**The formation energy of crystals of space group Pmm2: finding a match to a target**

Among 13 crystals of space group Pmm2, one with a formation energy of −0.98 eV/atom, within 0.08 eV/atom, is sought. Candidates are calculated one at a time with MACE-MPA-0 in MACE.

The table lists the mean nearest-neighbour distance of each candidate from earlier calculations.

| candidate | mean nearest-neighbour distance (Å) |
|---|---|
| Zn4TeSeS2 | 2.4453 |
| Sc3Al2InN6 | 2.1340 |
| TiNbCN | 2.2090 |
| TiNbV2Si8 | 2.4776 |
| CoNi2Cu | 2.4751 |
| In3Ag3Sb2 | 2.8385 |
| AlIn3SbP3 | 2.5219 |
| ZrHfSe2O2 | 2.2517 |
| Ga2In2AsP3 | 2.4679 |
| Ni2CuSn | 2.6108 |
| CaSn2PbO6 | 2.1334 |
| TiFeCoNi | 2.5319 |
| Al3InSbAs2P | 2.4643 |

For crystals of space group Pmm2, earlier results link a larger mean nearest-neighbour distance to a higher formation energy in most cases, which guides the choice of candidate.

The first candidate is Ni2CuSn, with a formation energy of −0.12 eV/atom. The value is too high, so Zn4TeSeS2 is tried next for its smaller mean nearest-neighbour distance of 2.4453 Å. It gives −0.67 eV/atom. This is more than the target, which points toward a smaller mean nearest-neighbour distance. ZrHfSe2O2, with 2.2517 Å, gives −2.18 eV/atom. The results so far and the rule that guided the search place the wanted mean nearest-neighbour distance between 2.2517 Å and 2.4453 Å, but no untried candidate falls in that range. The closest result, after three runs, was that of Zn4TeSeS2, at −0.67 eV/atom.